### Target uniaxial stress of ZnSe (zinc blende): scan over strain along [110] under uniaxial stress

We searched for the strain along [110] under uniaxial stress that brought the uniaxial stress of ZnSe (zinc blende) to −1.07 GPa, within 0.20 GPa, using PBEsol calculations in Quantum ESPRESSO. Runs were limited to -2.4, -1.2, +1.2 and +2.4 %, and the answer was sought among these settings only.

At +2.4 %, the first calculation gave 1.77 GPa.

Because more stretching needs more tensile stress, a value that was too high pointed towards +1.2 %. The run at +1.2 % gave 0.86 GPa.

A linear estimate from the last two runs put the target at about −1.3 %, so we ran at −1.2 %, the closest setting available. It gave −1.02 GPa.

The value fell within the tolerance around the target of −1.07 GPa, which ended the search.